Question: which of 11 crystals that contain silicon has a formation energy of −0.605 eV/atom, within 0.090 eV/atom? The formation energy is calculated with MACE-MPA-0 in MACE 0.3.16, one candidate at a time. Each candidate's volume per atom, taken from earlier calculations:

```
candidate          volume per atom (Å³)
Ti5Ni3Si8 (Pm)                   13.684
CoNi2Si6 (I4/mmm)                13.253
Zn2SiH2O5 (Imm2)                 11.990
Si4GeSn (P3m1)                   23.227
Ni4PtSi3 (R3)                    12.096
HfSiGePbO8 (P2)                  10.910
Co3IrSi4 (Pm)                    12.405
FeNiRuSi6 (Imm2)                 13.749
ZrSiGe2O6 (Amm2)                 13.426
TiTaSi2 (P-6m2)                  15.461
Cu3Si (P-6m2)                    12.254
```

Among crystals that contain silicon, those whose volume per atom is larger have mostly shown a higher formation energy in earlier results. The search uses this as a guide.

Starting with FeNiRuSi6, the calculated formation energy is −0.357 eV/atom. The result is too high. Next comes Co3IrSi4, whose volume per atom is smaller (12.405 Å³). It gives −0.562 eV/atom. This is the crystal that was wanted, and the search ends.